AlCu3Ag4 (Pmm2): volume per atom against biaxial strain in the (100) plane

For AlCu3Ag4 (Pmm2), the volume per atom depends on the biaxial strain in the (100) plane. This search finds the biaxial strain in the (100) plane that gives a volume per atom of 14.510 Å³, within 0.020 Å³. The calculations are done with PBEsol in VASP. Runs are possible only at the following settings: 0, +1, +2 and +3 %.

The search starts at +2 %. The result is 14.807 Å³. The current value is too high. It is known that stretching a crystal usually gives it more volume. The search therefore moves to 0 %, which gives 14.521 Å³. The result matches the target of 14.510 Å³ within the tolerance. No further runs are needed.